At which biaxial strain in its plane does the ionisation energy of SnBiSbTe4 (single layer) reach 5.34 eV, to within 0.05 eV? Calculations with PBE0@PBE in GPAW answer the question. These calculations start from structures that had already been relaxed with PBE. The available runs cover -3, -1.5, 0, +1.5 and +3 % and nothing in between.

The search opens at 0 %, where the result is 5.47 eV. That is too high, and a single run does not show which way to go, so a second run follows at +1.5 %. It gives 5.69 eV. Drawing a straight line through the last two points puts the target near -0.9 %. The closest setting we can use is -1.5 %, and it yields 5.24 eV. The result for -1.5 % and the result for 0 % lie on either side of 5.34 eV, and these two settings are neighbours, so nothing in between is available. Neither value is within the tolerance. The closest is 5.24 eV, obtained with -1.5 %, and a straight line between the two results reaches the target at about -0.8 %.